**Screening crystals of space group P-6m2 by mean nearest-neighbour distance**

Using PET-OMat-S in UPET 0.3.1, we go through 15 crystals of space group P-6m2 one at a time, looking for a mean nearest-neighbour distance of 2.4815 Å within 0.0200 Å.

The mean atomic mass is already known for every candidate, as listed below.

| candidate | mean atomic mass (u) |
|---|---|
| TiNiPd2Ge2 | 77.44 |
| Pd2Ir2SiGe | 116.33 |
| CrFe3 | 54.88 |
| Y2Se2S | 73.56 |
| ZrCo6Ge5Sn | 71.28 |
| Li6SbN | 22.18 |
| RuMoN2 | 56.26 |
| TaV4N5 | 45.48 |
| Ti2TaSiC2 | 54.80 |
| AlInFe2Cu2 | 63.43 |
| TiIr6SiGe5 | 122.49 |
| CuRu3 | 91.69 |
| Y2NiSnS6 | 54.76 |
| In2Ni2AgAu | 108.64 |
| Fe7Sn4 | 78.70 |

Earlier results for crystals of space group P-6m2 show that those with a higher mean atomic mass mostly have a larger mean nearest-neighbour distance. We use this to guide the choice.

We begin with Fe7Sn4, which gives 2.5345 Å. The value is too high. Going to a lower mean atomic mass, the next candidate is Y2Se2S at 73.56 u, giving 2.7751 Å. For Y2Se2S, the value went the wrong way despite the rule of thumb. Clearly the mean atomic mass does not decide everything, and the search continues. Since the result is above the target, we pick Li6SbN, with a lower mean atomic mass of 22.18 u. Result: 2.2535 Å. A linear estimate from the last two results points to a mean atomic mass of roughly 44.64 u. The closest remaining candidate is TaV4N5, at 45.48 u, which gives 2.0922 Å. The rule of thumb fails for TaV4N5, whose result moves away from the target. The mean atomic mass is not everything, so the search goes on. Since the result is below the target, we pick ZrCo6Ge5Sn, with a higher mean atomic mass of 71.28 u. Result: 2.4752 Å. This crystal meets the target, and we stop after five runs.